### Among crystals that contain cobalt, one crystal with the wanted maximum zone-centre phonon frequency without LO shift

Which of 14 crystals that contain cobalt has a maximum zone-centre phonon frequency without LO shift of 285 cm⁻¹, within 20 cm⁻¹? The maximum zone-centre phonon frequency without LO shift is calculated with vdW-DF-cx in SIESTA, one candidate at a time. For each candidate, the mean nearest-neighbour distance is already known from previous calculations:

```
candidate  structure  mean nearest-neighbour distance (Å)
TiCo       CsCl type                                2.552
MgCoO2          P3m1                                1.966
CoNi          P4/mmm                                2.429
CoN2       CdI2 type                                1.890
LiCoO2          R-3m                                1.965
CoRu       CsCl type                                2.508
GaCo       CsCl type                                2.481
CoCl2      CdI2 type                                2.391
Co2Ag      CdI2 type                                2.458
CdCoF4          Cmmm                                2.068
CoAuSn8         C222                                2.721
CaCoO2        P4/mmm                                2.032
CoSi2       fluorite                                2.319
CoNiSn8         C222                                2.700
```

Earlier results for crystals that contain cobalt show that those with a larger mean nearest-neighbour distance mostly have a lower maximum zone-centre phonon frequency without LO shift, and this guides the choice among the candidates.

The first candidate is MgCoO2, whose maximum zone-centre phonon frequency without LO shift comes out as 563 cm⁻¹. The last result lies above the target, which points to a crystal with a larger mean nearest-neighbour distance. Co2Ag, at 2.458 Å, produces 290 cm⁻¹. This crystal fulfils the requirement, and no further candidates need to be examined.